To identify a crystal with an estimated Vickers hardness of 3.0 GPa (tolerance 0.1 GPa) among 9 crystals of three elements, candidates were calculated sequentially with MACE-MPA-0 in MACE 0.3.16. Values of mean nearest-neighbour distance for each candidate, from earlier calculations, are listed below.

```
candidate         mean nearest-neighbour distance (Å)
Ga3As2P (Imm2)                                 2.4152
GaIn2Sb3 (Pm)                                  2.7637
In6As5P (Pm)                                   2.6454
In6As5P (P3m1)                                 2.6549
In4SbP3 (I-42m)                                2.6190
SiGe4C5 (Cm)                                   1.8657
Si6SnC (R3m)                                   2.1526
Si4Ge3Sn3 (Imm2)                               2.4915
Ga3BAs4 (P-43m)                                2.2912
```

Earlier results show that estimated Vickers hardnesses of crystals of three elements mostly fall as their mean nearest-neighbour distances rise. The choice of candidates follows this.

Starting with Ga3BAs4, the result is 5.6 GPa. Since the value is above the target, In4SbP3 is chosen next for its larger mean nearest-neighbour distance of 2.6190 Å. It yields 3.6 GPa. The linear estimate is a mean nearest-neighbour distance of about 2.7173 Å. Among the candidates not yet calculated, GaIn2Sb3 is closest with 2.7637 Å. It gives 3.0 GPa. The crystal therefore matches the target, and no further candidates are needed.